At what biaxial strain in the (010) plane does the volume per atom of WMoN2 (Pmm2) reach 9.95 Å³, within 0.01 Å³? To be settled by PET-OMAD-S calculations in UPET. Only -1, -0.5, 0, +0.5 and +1 % can be run, and nothing else is available.

Starting at 0 % gives 10.00 Å³.

−1 % next, because the value is too high and stretching a crystal usually gives it more volume. Result: 9.90 Å³.

The last two runs, joined by a straight line, meet the target at roughly −0.50 %. Using −0.5 %, the nearest available, gives 9.95 Å³.

Inside the tolerance, so search finished. Total: three runs.

For reference, the full list of runs, in the sequence they were done:

| strain (%) | volume per atom (Å³) |
|---|---|
| 0 | 10.00 |
| −1 | 9.90 |
| −0.5 | 9.95 |